Here the search runs over 11 crystals of space group C2/m: the aim is a minimum direct gap of 1.26 eV, within 0.04 eV, and each candidate is calculated on its own with rVV10 in the unnamed plane-wave code.

The mean nearest-neighbour distance of every candidate is known from earlier calculations and is listed here.

```
candidate  mean nearest-neighbour distance (Å)
W2TeSe3                                  2.605
GeSnSb4S8                                2.721
PtSnS4                                   2.468
SbS2                                     2.367
GeSnBi4S8                                2.780
Bi4Sb2Te9                                3.122
BiI                                      3.136
SnBiSbTe4                                3.142
PS2                                      2.122
GaSe                                     2.491
WMoTe3S                                  2.598
```

Looking at earlier results for crystals of space group C2/m, a larger mean nearest-neighbour distance generally comes with a smaller minimum direct gap. This trend, limited to crystals of space group C2/m, shapes the search. The first candidate is BiI, with a minimum direct gap of 0.42 eV. Too low, so we turn to a smaller mean nearest-neighbour distance, choosing SbS2 (2.367 Å), which gives 0.75 eV. That is too low, so the next candidate should have a smaller mean nearest-neighbour distance: PS2, with 2.122 Å. It gives 1.26 eV. With that result, the search has found its crystal, after three runs.